The task: find, among 10 crystals that contain magnesium, one with an isotopically pure lattice thermal conductivity at 300 K of 8.38 W/(m K), to within 0.40 W/(m K). Each candidate is calculated separately with PET-OMat-S in UPET 0.3.1. Each candidate has a known mean atomic mass, as follows:

| candidate | mean atomic mass (u) |
|---|---|
| LiMgAs (half-Heusler) | 35.39 |
| MgCdTe2 (Pmc2_1) | 97.98 |
| MgCdHgSe3 (P3m1) | 95.70 |
| MgZn2O3 (I4/mmm) | 33.84 |
| MgTe (wurtzite) | 75.95 |
| MgCd2Te3 (I-4m2) | 105.32 |
| MgHgS2 (I-42d) | 72.25 |
| MgHgSe2 (I-42d) | 95.71 |
| MgZn5Se2S4 (P3m1) | 53.12 |
| MgCO3 (R-3c) | 16.86 |

Earlier results for crystals that contain magnesium give a useful rule. A higher mean atomic mass mostly comes with a lower isotopically pure lattice thermal conductivity at 300 K. So the mean atomic mass guides the choice.

For MgHgS2, the first candidate, the isotopically pure lattice thermal conductivity at 300 K is 1.24 W/(m K).

This is too low. So the next crystal should have a lower mean atomic mass. We take MgZn2O3, with mean atomic mass 33.84 u. It gives 8.54 W/(m K).

This meets the target. MgZn2O3 gives 8.54 W/(m K). The search took two runs.